## Which biaxial strain in the (110) plane brings the electronic permittivity of SnF2 (P4_12_12) to its target value

We have been determining, by calculation with r2SCAN in the unnamed plane-wave code, which biaxial strain in the (110) plane gives SnF2 (P4_12_12) an electronic permittivity of 3.099 to within 0.010. The geometries entering these calculations come from an earlier relaxation with PBE. Only the settings -1, 0, +1 and +2 % were available for runs, and no values between them have been computed.

A first run at 0 % yielded 3.078.

That was lower than wanted, but one run could not show which way to go, so we probed at +2 % as well and found 2.983.

The direction turned out to be wrong, so the following run went the other way, to -1 %, where we found 3.127.

The search ended without a setting that meets the tolerance. The target of 3.099 lies between the results for the neighbouring settings -1 % and 0 %, but neither comes close enough, and the nearer of the two is 0 % with 3.078. A straight line between the two results reaches the target at about -0.4 %.